This section follows a search for the pressure that brings the lattice parameter a of CoNi4Cu5 (P-6m2) to 2.468 Å, with a tolerance of 0.004 Å, based on PET-OMat-S runs in UPET. Runs are available at 0, 5, 10 and 20 GPa and at no other settings, which means the setting in question can only be one of these.

At 0 GPa, the first value obtained is 2.496 Å. It is known that pressure usually shortens the lattice parameters. With the current value too high, this pointed the search toward 5 GPa, and the run there gave 2.475 Å. Since the step was in the right direction yet too small, the next setting, 20 GPa, lies further on. It gives 2.422 Å. The target now lies between the results at 5 GPa and 20 GPa, so the next run is made at 10 GPa, between the two, and gives 2.456 Å. The settings 5 GPa and 10 GPa sit next to each other and their results enclose 2.468 Å, but both fall outside the tolerance. Of the two, 5 GPa comes closest, at 2.475 Å. A straight line drawn between the results meets the target at roughly 6.8 GPa.

For reference, the runs discussed so far are listed below in chronological order.

```json
[
  {"pressure (GPa)": 0, "a (Å)": 2.496},
  {"pressure (GPa)": 5, "a (Å)": 2.475},
  {"pressure (GPa)": 20, "a (Å)": 2.422},
  {"pressure (GPa)": 10, "a (Å)": 2.456}
]
```